The target is a maximum zone-centre phonon frequency without LO shift of 199.8 cm⁻¹, within 10.0 cm⁻¹. There are 14 crystals of space group Amm2 that contain antimony to choose from. Candidates are calculated one by one, using PET-OMat-S in UPET.

Each candidate comes with a known mean atomic mass. The values are listed here.

```
candidate    mean atomic mass (u)
Mg6AgSb                      46.9
Mg6AuSb                      58.1
Al3InSbAs2P                  62.3
Y3Sc3FeSb2                   77.9
Al4SbAs2P                    51.3
VGe2SbO6                     41.4
Co3Cu3Sb2                    76.4
Rb6SbPTe8                   105.4
Ga3InSb4                    101.4
Al4SbAs3                     56.8
In5Ni3Sn3Sb                 102.3
Mg6PdSb                      46.8
YbBiSb                      167.9
AlB3Sb4                      68.3
```

Earlier results cover crystals of space group Amm2 that contain antimony. In them, the maximum zone-centre phonon frequency without LO shift is mostly lower where the mean atomic mass is higher. This helps decide which candidate to try. Start with Y3Sc3FeSb2. The calculation gives 223.3 cm⁻¹. The result is above the target. A crystal with a higher mean atomic mass is needed. Ga3InSb4 has a mean atomic mass of 101.4 u, and it gives 200.3 cm⁻¹. The search ends here. This crystal is the one sought.